The aim is to find, among 10 crystals that contain arsenic, a crystal whose Young's modulus is 62 GPa to within 3 GPa. The Young's modulus was computed with PBEsol in the unnamed plane-wave code, one candidate at a time.

Below, the candidates are listed together with their mean nearest-neighbour distance from earlier calculations.

| candidate | structure | mean nearest-neighbour distance (Å) |
|---|---|---|
| CdSnAs2 | I-42d | 2.63 |
| Zn3In3AsP2Te3 | Cm | 2.47 |
| Al3InSb3As | Pm | 2.59 |
| AlGa3As2P2 | Pm | 2.38 |
| MgGeAsP | I2_12_12_1 | 2.41 |
| Ga3SbAsP | P3m1 | 2.43 |
| Ga7As3P4 | R3 | 2.38 |
| Al2Ga4Sb3As3 | P3m1 | 2.51 |
| Mo3As2P | P-62c | 2.49 |
| Al3B2AsP4 | R3m | 2.16 |

For crystals that contain arsenic, earlier results indicate that the Young's modulus is mostly lower where the mean nearest-neighbour distance is larger. The choice of candidates follows this trend.

1. We started with MgGeAsP, which gives 72 GPa.
2. The value lies above the target. A crystal with a larger mean nearest-neighbour distance is therefore next: Ga3SbAsP, whose mean nearest-neighbour distance is 2.43 Å. It gives 97 GPa.
3. Here the rule of thumb does not hold: Ga3SbAsP moves the result away from the target. Other factors besides the mean nearest-neighbour distance evidently matter, and the search continues. Since the result is too high, we moved to a larger mean nearest-neighbour distance and calculated Mo3As2P (2.49 Å), obtaining 306 GPa.
4. For Mo3As2P, the value moved away from the target instead of toward it. Clearly the mean nearest-neighbour distance is not the only factor, but the search goes on. Since the result is too high, we moved to a larger mean nearest-neighbour distance and calculated CdSnAs2 (2.63 Å), obtaining 63 GPa.

This crystal is the one we were looking for, and the search ends here.